Target: a Debye temperature of 699 K, tolerance 10 K, among 12 crystals that contain molybdenum. The calculations use MACE-MPA-0 in MACE 0.3.16 and treat one candidate at a time.

From earlier calculations, the candidates have the following volumes per atom:

```
candidate          volume per atom (Å³)
Ti3Al2MoN2 (P3m1)                 13.11
CrMo3N4 (P-3m1)                    9.63
ZrMo2N3 (Cmc2_1)                  11.00
CoRu5Mo2 (Amm2)                   13.98
MoB2 (I4_1/amd)                    8.68
NbMo (CsCl type)                  16.90
Co4Ni3Mo (P-4m2)                  11.36
NbPt2Mo (Pmm2)                    15.81
Cs2NaMoF6 (Fm-3m)                 18.73
TaMoC2 (P-6m2)                    10.95
VMoSiC (P3m1)                     11.96
Ta2Co7Mo4 (R3m)                   12.96
```

For crystals that contain molybdenum, earlier results link a larger volume per atom to a lower Debye temperature in most cases. The search uses this to pick candidates.

The candidate NbPt2Mo goes first and gives 335 K. The result falls short of the target. We move to a smaller volume per atom and pick MoB2 (8.68 Å³), which gives 702 K. That is within the tolerance, so this crystal is the one sought. The search stops here.